The question for Ba (Pm-3m) is at which volume per atom its pressure reaches 0.0 GPa, within 0.1 GPa. We are answering it with r2SCAN calculations in the unnamed plane-wave code. Runs are only possible at 52.549, 54.938, 59.715 and 62.104 Å³.

We started at 52.549 Å³ and got 1.3 GPa. Our current value is too high, and a smaller volume means a higher pressure. That tells us which side to search, so the next setting was 54.938 Å³, giving 0.8 GPa. Drawing a straight line through the last two results puts the target near 58.8 Å³. We ran the closest available setting, 59.715 Å³, and got 0.0 GPa. We are now within the tolerance of the target, so no further runs are needed. In total the search took three runs.